The aim here is to find the pressure that gives Sr2HfTiO6 (P4/mmm) a lattice parameter c of 3.981 Å, within 0.004 Å. All runs use PET-MAD-S 1.6+D3(BJ), in UPET 0.3.1. Runs are available only at 0, 3, 6 and 12 GPa.

The search starts at 0 GPa. This gives 4.024 Å. The result so far is too high. Since pressure usually shortens the lattice parameters, the next setting is 3 GPa. It gives 4.001 Å. A straight line through the last two runs reaches the target at about 5.6 GPa. The nearest setting available is 6 GPa. It gives 3.980 Å. This meets the target of 3.981 Å within the tolerance. The search is complete.